Finding the share of Cu replaced by Ag that sets the density of AlNiCu3 (Cm)

Which share of Cu replaced by Ag gives AlNiCu3 (Cm) a density of 8.57 g/cm³, within 0.05 g/cm³? Runs with WC in SIESTA are used to find it. Runs are available only at 0, 33.3, 50, 83.3 and 100 %.

The search starts at 50 %. The result is 8.32 g/cm³. The value is below the target. The direction is not yet known. A second run at 33.3 % gives 8.10 g/cm³. A straight line through the last two runs reaches the target at about 69 %. The nearest available setting is 83.3 %. It gives 8.59 g/cm³. No further runs are needed. The tolerance is met.